Calculations at the SCAN level in VASP are used here to find at which biaxial strain in the (100) plane the mean nearest-neighbour distance of BeO (P4_2/mnm) equals 1.619 Å, within 0.002 Å. The available settings are 0, +1, +2 and +3 %, and runs at settings in between are not possible.

A first run at 0 % comes out at 1.611 Å.

So far the result is too low. It is known that stretching a crystal usually moves its atoms apart. Following this, the search moves to +2 % and obtains 1.631 Å.

Using a straight line through the two latest results gives about +0.8 %, and the run at +1 %, the nearest setting, gives 1.620 Å.

With this result inside the tolerance, no further runs are needed.